This search sought the pressure giving GaInSbAs (Cm) a lattice parameter b of 4.321 Å, within 0.003 Å. All runs used SevenNet-l3i5 with SevenNet. Runs were possible only at 0, 0.5, 1, 1.5 and 2 GPa.

The search started at 0 GPa, which gave 4.384 Å.

The last value came out too high. As pressure usually shortens the lattice parameters, the appropriate side was clear, and 1 GPa produced 4.350 Å.

A straight line through the two latest runs gave about 1.85 GPa for the target, so the next run was at 2 GPa, the closest available. It gave 4.319 Å.

The result fell inside the tolerance, so no further runs were made. The search took three runs.